The question was which of 11 crystals that contain gallium had a band gap of 3.27 eV, within 0.10 eV. It was answered by PBE calculations in CP2K 2026.2, one candidate after another.

The volume per atom of each candidate was known from earlier calculations and is listed below.

```
candidate,volume per atom (Å³)
ScGaAu2Se4 (P-3m1),25.95
Sc3GaN4 (R-3m),11.08
GaAl3N4 (Cm),10.92
MnGaNiPt (F-43m),13.87
Al5Ga3As7P (Cm),23.38
AlGaSbP (P3m1),25.56
Al2GaAsN2 (I-4m2),14.57
ScGaIn2O6 (P-6m2),12.72
YGaO3 (R3c),11.83
GaInTe3 (R32),31.57
MgGa2Se2S2 (C2),24.66
```

Among crystals that contain gallium, a larger volume per atom mostly went with a smaller band gap in earlier results, and the search made use of this.

The first candidate was ScGaIn2O6, with a band gap of 1.59 eV. The value fell short of the target, so the search moved to a smaller volume per atom, taking GaAl3N4 (10.92 Å³). It gave 3.34 eV. This was the crystal that had been looked for, and the search ended after two runs.